Problem: find the biaxial strain in the (010) plane for which the band gap of AlGaO3 (C2/m) is 2.799 eV, within 0.020 eV. Method: calculations with PBE, carried out in VASP 6.6.1. The available settings are -1.2, 0, +1.2 and +2.4 %, and no other values can be run.

At 0 %, the first calculation gives 2.954 eV. This is too high, and a single run does not show which way to go, so a second run is made at +2.4 %. It gives 2.624 eV.

A straight line through the last two runs reaches the target at about +1.1 %. The nearest available setting is +1.2 %, which gives 2.793 eV. This is within the tolerance of the target, so the search ends here.